### Finding the strain along [0001] under uniaxial stress that gives ZnCd4TeSe4 (R3m) the desired density

The search described below seeks the strain along [0001] under uniaxial stress at which ZnCd4TeSe4 (R3m) has a density of 5.548 g/cm³, within 0.004 g/cm³, with every run done with MACE-MPA-0+D3(BJ) in MACE. Runs are available at -2, -1, 0, +1 and +2 % and at no other settings, which means the setting in question can only be one of these.

Starting at +2 %, the calculation gives 5.486 g/cm³. It is known that stretching a crystal usually lowers its density. With the current value too low, this pointed the search toward 0 %, and the run there gave 5.526 g/cm³. A straight line through the last two runs reaches the target at about -1.1 %, so the nearest available setting, -1 %, is taken next and gives 5.546 g/cm³. This lies within the tolerance, so the search ends here after three runs.